For W3MoSe2S6 (P3m1), the strain along [11-20] under uniaxial stress is adjusted until the volume per atom comes to 17.33 Å³, within 0.03 Å³. The volume per atom is calculated with GFN1-xTB in tblite 0.8.0. Runs are available only at -1.5, 0, +1.5 and +3 %.

At 0 %, the first run gives 17.52 Å³. The last result was too high. The next setting was chosen on the side indicated by a known effect. That effect is that stretching a crystal usually gives it more volume. With -1.5 %, the value is 17.34 Å³. The target is met at -1.5 %, with 17.34 Å³.